We search among 12 crystals that contain tin for one with a band gap of 3.164 eV within 0.100 eV, computing one candidate after the other with mBJ in VASP. We take the crystal structures from an earlier relaxation with PBEsol.

The mean atomic mass is known beforehand for every candidate, as the table shows.

```
candidate	structure	mean atomic mass (u)
Ga2SnO4	Ama2	46.0
Sn2Bi2Te4Se	Cm	138.3
CsRbSn2I6	P4/mmm	121.7
Ti2CdSnO6	R3	42.3
SnTeO4	Cmmm	51.7
Mg3Zn2SnO6	Cm	34.9
Si2GeSnC4	Pm	36.9
SiGeSn2O8	Pmmm	38.8
SnCO4	C2	32.5
TlCuSn2P4	I-4	78.7
TiSnPb2O6	Fm-3m	67.7
SnPbS4	I-4	75.7
```

For crystals that contain tin, earlier results link a higher mean atomic mass mostly to a smaller band gap. We pick candidates with this in mind.

The first candidate is Ga2SnO4, and its band gap comes out as 4.039 eV.

Too high, so we turn to a higher mean atomic mass and pick TiSnPb2O6 (67.7 u). The result is 3.231 eV.

The result satisfies the target 3.164 eV, so the search ends here. It takes two runs.